Selecting from crystals of space group R3m that contain phosphorus by shear modulus

Calculations with PBEsol in SIESTA 5.4.2 are run on 8 crystals of space group R3m that contain phosphorus in turn. The aim is a shear modulus of 41.8 GPa. The tolerance is 1.0 GPa. Each candidate has a volume per atom from earlier calculations. These values are collected in the following table.

\begin{tabular}{lr}
\hline
candidate & volume per atom (Å³) \\
\hline
AlTlAsP & 25.3 \\
AlIn3Bi2P2 & 30.2 \\
InCdPS & 25.2 \\
TlSbPBr & 28.0 \\
Al2AsP & 22.0 \\
K4ZnAsP & 34.5 \\
ScCdPS & 24.8 \\
Al2PN & 15.2 \\
\hline
\end{tabular}

The choice of candidates is guided by earlier results for crystals of space group R3m that contain phosphorus. In these, the shear modulus is mostly lower when the volume per atom is larger.

The first calculation is for Al2PN. The shear modulus is 44.1 GPa. The result lies above the target. The search moves to a larger volume per atom. The next candidate is ScCdPS, with 24.8 Å³. It yields 11.6 GPa. Since the value is too low, the next crystal needs a smaller volume per atom. Al2AsP has a volume per atom of 22.0 Å³. Its calculated value is 42.2 GPa. The sought crystal has been found. No further candidates are checked.